### The biaxial strain in the (100) plane that brings Al8CoCuRh2 (Cmmm) to a chosen density

At what biaxial strain in the (100) plane does the density of Al8CoCuRh2 (Cmmm) reach 4.67 g/cm³, within 0.01 g/cm³? Calculations with PBE in VASP answer the question. Runs were possible at a fixed set of values, namely -3, -2, -1 and 0 %.

The search begins at 0 %, which gives 4.60 g/cm³. A known effect guides the next step: stretching a crystal usually lowers its density. The value so far is too low. So the search moves to -2 %. That run gives 4.73 g/cm³. A linear estimate from the last two runs puts the target near -1.1 %. We run at -1 %, the nearest setting. The result is 4.67 g/cm³. This meets the target closely enough, and the search ends.